Searching crystals that contain phosphorus for a target band gap

We search 11 crystals that contain phosphorus for one with a band gap of 2.10 eV, within 0.10 eV, and calculate each candidate in turn with HSE06 in Quantum ESPRESSO 7.5. We take the structures from an earlier relaxation with r2SCAN. For each candidate we already know the mean atomic mass, as listed below.

```
candidate    structure  mean atomic mass (u)
NaSrP           P4/nmm                 47.19
NaMgP           P4/nmm                 26.09
CaZn2P2          P-3m1                 46.56
AlP           wurtzite                 28.98
NaZnP           P4/nmm                 39.78
HgP4            P2_1/c                 64.90
P3N5              Imm2                 20.37
K3PCl6           Fm-3m                 36.10
BP         zinc blende                 20.89
Ca2AuP         Heusler                 77.03
MgSiP2           I-42d                 28.58
```

Among crystals that contain phosphorus, a higher mean atomic mass mostly goes with a smaller band gap, according to earlier results. This guides which candidate we try.

We start with HgP4, which gives 1.25 eV. The result is too low. Next comes NaSrP, whose mean atomic mass is lower at 47.19 u, and it yields 0.87 eV. For NaSrP, the value goes the wrong way, which shows that the mean atomic mass is not all that counts. Since the value is too low, we try MgSiP2, which has a lower mean atomic mass (28.58 u). It gives 2.03 eV. So this crystal is the one we look for, found after three runs.